Which share of In replaced by Al brings the density of ScIn3O6 (R3) to 4.03 g/cm³? We accept results within 0.10 g/cm³. Each run is done with GPAW at the PBEsol level. Runs are only possible at 0, 33.3, 66.7 and 100 %.

The search begins at 33.3 %, with a result of 5.83 g/cm³.

We are above the target. With one point the direction is unclear, so the next run is at 100 %. It yields 3.96 g/cm³.

This value is close enough to the target of 4.03 g/cm³. The search took two runs.

Interpolated between the runs, the setting for exactly 4.03 g/cm³ is about 97.5 %.